### Finding a target band gap among crystals that contain cadmium

Which of 12 crystals that contain cadmium has a band gap of 0.731 eV, within 0.040 eV? This is answered by calculating the band gap of one candidate at a time, with vdW-DF-cx in VASP. The calculations use structures that had first been relaxed with r2SCAN.

The search uses the mean atomic mass of each candidate, already known and given in this table.

\begin{tabular}{lr}
\hline
candidate & mean atomic mass (u) \\
\hline
Y2CdS4 (spinel) & 59.78 \\
GaCd2AgSe4 (I-42m) & 89.79 \\
AlCd2AgSe4 (I-42m) & 84.44 \\
Cd6TeS5 (C2) & 80.20 \\
CdZnS2 (I-42d) & 60.48 \\
Cd2SeS (P3m1) & 83.96 \\
Cd3SnTe2S2 (P4/mmm) & 96.91 \\
Cd4HgTe5 (I-4) & 128.82 \\
Cd2TeSe (I-42d) & 107.85 \\
Cd4TeSe3 (Cm) & 101.77 \\
CdHgSeS (Ima2) & 106.01 \\
TlCd2AgSe4 (I-42m) & 106.62 \\
\hline
\end{tabular}

Among crystals that contain cadmium, earlier results suggest that the band gap mostly falls as the mean atomic mass rises. The search uses this to choose the next candidate.

First, TlCd2AgSe4 is calculated. Its band gap is 0.000 eV.

The last result is too low, so a crystal with a lower mean atomic mass is next: Cd2SeS, whose mean atomic mass is 83.96 u. It gives 0.642 eV.

A linear estimate from the last two results places the target near a mean atomic mass of 80.82 u. The closest remaining candidate is Cd6TeS5, at 80.20 u. It gives 0.754 eV.

With 0.754 eV, Cd6TeS5 reaches the target of 0.731 eV after three runs.